### Screen of crystals that contain phosphorus by density

This section looks for a crystal among 11 crystals that contain phosphorus whose density is 11.87 g/cm³, within 0.10 g/cm³. Candidates are calculated one after another with PET-OMAD-S in UPET. Already available for all candidates is the mean atomic mass, given in this table.

```
candidate   structure  mean atomic mass (u)
Ga5InAs2P4         P1                 61.43
Al4Sb2AsP         R3m                 57.17
BaPd2P2        I4/mmm                 82.42
Ga2InP3          Imm2                 57.86
CuAu2PS4          I-4                 77.09
AlGa2As2P          Cm                 57.87
ZnSnSbP            Cc                 84.21
BaCu2AsP         P4mm                 74.06
In4SbAs2P        Pmm2                 95.23
Ta2AsP           Imm2                116.95
AlGaSbP           R3m                 62.36
```

The choice of candidates follows a pattern seen in earlier results for crystals that contain phosphorus: a higher mean atomic mass mostly comes with a higher density.

Starting with CuAu2PS4, the calculation gives 6.74 g/cm³. Too low. The search turns to Ta2AsP, whose mean atomic mass of 116.95 u is higher, and finds 11.94 g/cm³. With this result, the search has found its crystal.